### Finding the biaxial strain in the (100) plane that gives Ca2GeO4 (I4/mmm) the volume per atom we want

Which biaxial strain in the (100) plane gives Ca2GeO4 (I4/mmm) a volume per atom of 11.883 Å³, to within 0.020 Å³? We find out by calculating with PBEsol in VASP. The settings we can actually compute are -0.75, 0, +0.75 and +1.5 %, and that is the full list.

At 0 %, our first calculation gives 11.647 Å³. Right now we are too low. Here the physics helps: stretching a crystal usually gives it more volume. That points us to +0.75 %, which gives 11.767 Å³. A straight line through the last two runs hits the target at about +1.48 %. The nearest setting we can use is +1.5 %, and it gives 11.890 Å³. That falls inside the tolerance around the target, and we are done after three runs.